### Dependence of the lattice parameter c of TiAlBi2O6 (I4/m) on pressure

This section determines the pressure at which the lattice parameter c of TiAlBi2O6 (I4/m) reaches 7.916 Å, within 0.008 Å, using PBEsol calculations in CP2K. Calculations are available only at the settings 0, 3, 6 and 12 GPa.

A first calculation at 0 GPa yields 7.938 Å. Physical reasoning fixes the next step. The present value is too high, and pressure usually shortens the lattice parameters, so the search continues with 3 GPa, giving 7.899 Å. No available setting meets the target within the tolerance. The target of 7.916 Å lies between the results for the neighbouring settings 0 GPa and 3 GPa, but neither result is close enough. The nearest is 3 GPa, with 7.899 Å, and a linear interpolation between the two reaches the target at about 1.7 GPa.